Matching a set basal-plane Drude plasma energy among crystals of space group R3m

Among 11 crystals of space group R3m, one with a basal-plane Drude plasma energy of 6.8 eV, within 0.2 eV, is sought. Each candidate gets its own PBEsol calculation in VASP 6.6.1.

From earlier calculations, Fermi velocity for each candidate is as follows.

| candidate | mean Fermi velocity (×10⁵ m/s) |
|---|---|
| TiTaC | 3.613 |
| TiAl2Cu | 3.154 |
| AlCoCu2 | 3.162 |
| TiCrC | 2.383 |
| TaSiC2 | 3.732 |
| HfTaCN | 7.824 |
| TiCrCN | 2.321 |
| Co2NiAg | 3.184 |
| TaNbCN | 7.865 |
| RuWC | 3.395 |
| MoSiC2 | 3.142 |

For crystals of space group R3m, earlier calculations found a higher basal-plane Drude plasma energy mostly where the Fermi velocity is higher. The next candidate is picked on that basis.

A first calculation for TaNbCN gives 8.0 eV. The value lies above the target. A lower Fermi velocity is called for, and HfTaCN, at 7.824 ×10⁵ m/s, gives 7.6 eV. Since the value is too high, TaSiC2 is tried next for its lower Fermi velocity of 3.732 ×10⁵ m/s. It gives 3.8 eV. Ending the search here. From the results so far and the guiding rule, the wanted crystal should have its Fermi velocity between 3.732 ×10⁵ m/s and 7.824 ×10⁵ m/s. No candidate left untried falls between these values. Closest so far: HfTaCN at 7.6 eV.